**Mn2CoNi (Pmmm): adjusting biaxial strain in the (010) plane to reach a chosen mean nearest-neighbour distance**

This search fixes the biaxial strain in the (010) plane for which Mn2CoNi (Pmmm) reaches a mean nearest-neighbour distance of 2.493 Å, give or take 0.002 Å. Calculations: PBE, VASP 6.6.1. The only settings we can calculate are -1.2, 0, +1.2 and +2.4 %.

First run at +2.4 %: 2.505 Å.

The current value is too high. Because stretching a crystal usually moves its atoms apart, the search continues with 0 % and gets 2.492 Å. That is within the tolerance. The search takes two runs in total.